### Finding the biaxial strain in the (001) plane that gives ZnSe (zinc blende) a wanted minimum direct gap

The task: find the biaxial strain in the (001) plane at which ZnSe (zinc blende) has a minimum direct gap of 1.07 eV, to within 0.01 eV. Each run is a PW91 calculation in VASP. Keep in mind that runs can be done at 0, +0.75, +1.5 and +2.25 % and nowhere in between.

The first run, at +1.5 %, gives 1.02 eV. The result lies below the target. A second run at +2.25 % shows which way to go: it gives 0.96 eV. A linear estimate from the last two runs points to about +0.88 %, so we run at +0.75 %, the closest setting, and get 1.08 eV. That is close enough to 1.07 eV, so we stop.